## Which of the crystals that contain barium meets a target elastic constant C44?

The aim is to identify, from 10 crystals that contain barium, a crystal whose elastic constant C44 equals 16 GPa with a tolerance of 4 GPa. Candidates are calculated one after another with PBEsol in the unnamed code. The mean nearest-neighbour distance of each candidate, known from earlier calculations, is listed below.

```
candidate,structure,mean nearest-neighbour distance (Å)
BaGa3Cu,I4mm,2.6833
Ba2NbFeO6,P4/mmm,2.1323
Ba2CdSe2F2,P-4m2,2.6376
BaBr2,P-62m,3.2649
BaLi5,P6/mmm,3.1443
Ba2AlOsSe6,Fm-3m,2.6844
Ba2ClF3,R3m,2.6389
BaSnO3,cubic perovskite,2.2317
BaNaZr2O6,P4/mmm,2.2489
Ba2ZrGeO6,P4/mmm,2.1338
```

In the case of crystals that contain barium, earlier work shows that a larger mean nearest-neighbour distance is largely associated with a lower elastic constant C44, and the search is steered accordingly. The search starts with Ba2CdSe2F2, yielding 31 GPa. Since the result lies above the target, the next candidate should have a larger mean nearest-neighbour distance. The choice is BaGa3Cu (2.6833 Å), giving 46 GPa. The result for BaGa3Cu moved away from the target, contrary to the rule of thumb, indicating that the mean nearest-neighbour distance alone does not determine the outcome. The search therefore continues. With the value too high, a larger mean nearest-neighbour distance is sought, and BaLi5 (3.1443 Å) is selected. It returns 5 GPa. With the value too low, a smaller mean nearest-neighbour distance is sought, and Ba2AlOsSe6 (2.6844 Å) is selected. It returns 19 GPa. As this matches the target within the tolerance, the crystal sought has been found and the search terminates.